At which strain along [111] under uniaxial stress does Cs2SnI6 (Fm-3m) reach a transverse strain of 0.685 %, within 0.050 %? We settle this with PET-OMat-S calculations done in UPET. The available settings are -2, -1, +1 and +2 %, and any answer must come from this list.

Our first calculation was done at -1 %. It gives 0.353 %. Our current value was too low. Physics helps here: a crystal that is stretched in one direction usually shrinks across it. That fixes the side of the next setting, -2 %, and the run there gave 0.652 %. This result is inside the tolerance, so the search is complete.